### Which strain along [1-100] under uniaxial stress brings the volume per atom of TaNbN2 (P-6m2) to a set value?

At which strain along [1-100] under uniaxial stress does the volume per atom of TaNbN2 (P-6m2) reach 11.09 Å³, within 0.01 Å³? You answer this with MACE-MPA-0 calculations in MACE 0.3.16. Only the settings 0, +1.2, +2.4 and +3.6 % are available for runs.

Run one uses +1.2 % and returns 10.97 Å³. So far the result is too low. We know that stretching a crystal usually gives it more volume. This tells us which side to search, and the next run uses +2.4 %, which gives 11.03 Å³. A linear estimate from the last two runs points to about +3.6 %. You take the closest setting, +3.6 %, and get 11.09 Å³. The value is within the tolerance, and the search ends after three runs.